We look for the pressure that gives AlAuTeSe (P4mm) a lattice parameter a of 3.870 Å, within 0.004 Å. Each run is a MACE-MPA-0 calculation in MACE 0.3.16. Runs were possible at a fixed set of settings only. These were 0, 2, 4 and 8 GPa.

We start at 0 GPa. The result is 3.957 Å.

The current value is too high. Here the physics helps, since pressure usually shortens the lattice parameters. The next setting is therefore 2 GPa. It gives 3.935 Å.

A straight line through the last two runs hits the target at about 7.9 GPa. The nearest available setting is 8 GPa. It gives 3.870 Å.

That meets the target of 3.870 Å, so the search is over.